This section looks for the thickness of a film with (010) faces that brings the minimum direct gap of Mg4TeSe3 (Cm) to 2.641 eV within 0.020 eV. Each run is a PBEsol calculation in Quantum ESPRESSO. Runs can only be done at the following settings: 4.3, 6.5, 8.6 and 10.8 Å.

Starting at 10.8 Å, we obtain 2.525 eV. The first run, at the outermost setting, gave a value that is too low. With that, the search can only move in one direction. Next comes 6.5 Å, with a result of 2.647 eV. The result lies within the tolerance, which completes the search.